The task is to find the strain along [1-100] under uniaxial stress at which VWCN (P3m1) has a volume per atom of 9.581 Å³, within 0.007 Å³. I use PBEsol calculations in VASP 6.6.1 for it. The available runs cover -1.6, -0.8, 0, +0.8 and +1.6 %, with nothing in between.

I start at 0 % and get 9.510 Å³. At this point the result is too low, and stretching a crystal usually gives it more volume. That points to +1.6 %, and the run there gives 9.579 Å³. This meets the target 9.581 Å³ within the tolerance, so no further runs are needed.